Among 12 crystals of three elements, one with a maximum zone-centre phonon frequency without LO shift of 891.85 cm⁻¹, within 40.00 cm⁻¹, was sought. Candidates were calculated one after another with PBE in VASP. Values of volume per atom for all candidates were available from earlier calculations and are tabulated below.

```
candidate     structure  volume per atom (Å³)
CaZn3Se4           Amm2                27.715
Mg2AlTl           F-43m                23.051
Li4AgCl5           R-3m                18.113
AlInCu     half-Heusler                18.875
TiPdPt2            P4mm                15.524
GaIn2Te3           Immm                29.493
Si3SnO8              C2                16.381
TaNbN              P3m1                13.678
BaMgS2             R-3m                25.014
Zn3CdO4              Cm                13.466
NbPO5            P4/nmm                12.579
Hf3Si3N8             R3                11.844
```

The search drew on earlier results for crystals of three elements, in which a larger volume per atom mostly coincided with a lower maximum zone-centre phonon frequency without LO shift.

The first calculation, for TiPdPt2, returned 260.14 cm⁻¹. Since the value fell short of the target, Hf3Si3N8 was chosen for its smaller volume per atom of 11.844 Å³. Its result was 897.21 cm⁻¹. The match was found here, after two runs.